Finding a target maximum zone-centre phonon frequency without LO shift among crystals that contain scandium

Target: maximum zone-centre phonon frequency without LO shift equal to 509 cm⁻¹ within 20 cm⁻¹, among 10 crystals that contain scandium. Method MACE-MPA-0, code MACE, one candidate per run.

The table lists the candidates and their mean atomic mass, which is known in advance.

```
candidate    structure  mean atomic mass (u)
Sc3InSe2O4        Amm2                    47
LuSc6AlN8         Pmm2                    36
ScGe2Sb3Se8       C222                    85
Sc3HfN4          Pm-3m                    46
YScIn2N4          C2/m                    52
Sc2AlN3             Cm                    26
Sc2GaInSe6          R3                    75
ScTaGe2O8          I-4                    42
ScCoPd            Imma                    70
Sc2AlInN4        P-4m2                    36
```

Among crystals that contain scandium, a higher mean atomic mass has mostly gone with a lower maximum zone-centre phonon frequency without LO shift in earlier results, so the search uses that. The calculated maximum zone-centre phonon frequency without LO shift of ScTaGe2O8, the first candidate, is 761 cm⁻¹. Too high, so next a crystal with a higher mean atomic mass: ScCoPd (70 u), which gives 267 cm⁻¹. Fitting a line through the last two results gives a mean atomic mass of roughly 56 u. Of the remaining crystals, YScIn2N4 comes closest with 52 u, and gives 496 cm⁻¹. That is close enough to 509 cm⁻¹ to be within the tolerance, so this crystal is the one sought.